Selecting from crystals of three elements by density

A density of 4.5 g/cm³, within 0.2 g/cm³, is sought among 12 crystals of three elements, calculating the candidates one by one with PET-OMAD-S+D3(BJ) in UPET 0.3.1. Each candidate's mean atomic mass, known beforehand, is given below.

```
candidate,structure,mean atomic mass (u)
MgZnSe2,P3m1,61.91
Mg3ZnO4,C2/m,25.29
ScTaO4,P-4m2,48.32
NaLi2Bi,Heusler,61.46
Mg4CdS5,I-4m2,36.99
HfSiO4,F-43m,45.10
H3C4N,P-1,8.13
HfTiO4,F-43m,48.39
CdPbTe2,P3m1,143.70
Ba3ReH7,P6_3/mmc,55.02
NbBiC2,P6_3mc,81.48
Al2SeS,R3m,41.25
```

For crystals of three elements, earlier results show that a higher mean atomic mass mostly goes with a higher density, and this guides the choice.

The calculation for H3C4N, taken first, yields 1.4 g/cm³. Since the result is too low, MgZnSe2 is taken next, with its higher mean atomic mass of 61.91 u. It gives 4.4 g/cm³. This crystal is therefore the one sought, found after two runs.